### A target band gap among crystals that contain oxygen

Which of these 14 crystals that contain oxygen has a band gap of 3.512 eV, within 0.100 eV? We calculate the band gap one candidate at a time with PBEsol in ABINIT. Before these calculations, the structures had been relaxed with LDA.

Here is the mean atomic mass of every candidate, which we know beforehand.

```
candidate           structure  mean atomic mass (u)
Si2SnO6                  C222                  30.1
BaTiO3                   Amm2                  46.6
CuHgO2                   P3m1                  74.0
BaTiO3       cubic perovskite                  46.6
CeO2                 I4_1/amd                  57.4
AlGaIn2O6               P-6m2                  42.2
TiNbPb2O6              P4/mmm                  65.1
SiO2                   P6_222                  20.0
MgZnO2                  P-4m2                  30.4
AlPb2BiO6              P4/mmm                  74.6
CdCuO2                   P3m1                  52.0
Ba2ZrTiO6              P4/mmm                  51.0
ScTaO4                  P-4m2                  48.3
Ba2ScGaO4F2            I4/mmm                  49.1
```

In earlier results for crystals that contain oxygen, the band gap was mostly smaller where the mean atomic mass was higher. This tells us which candidate to try next.

We start with CuHgO2: 0.000 eV. Too low. We move to a lower mean atomic mass and take AlGaIn2O6, with 42.2 u, which gives 2.045 eV. Since that is too low, we choose MgZnO2, with a lower mean atomic mass of 30.4 u, and obtain 2.030 eV. MgZnO2 went the wrong way despite its mean atomic mass. So mean atomic mass alone does not decide it, and the search goes on. Since that is too low, we choose SiO2, with a lower mean atomic mass of 20.0 u, and obtain 5.645 eV. The linear estimate from the last two results is a mean atomic mass of about 26.1 u. Of those left, Si2SnO6 is nearest at 30.1 u: 3.442 eV. The search stops with this crystal, since it is the one we were looking for.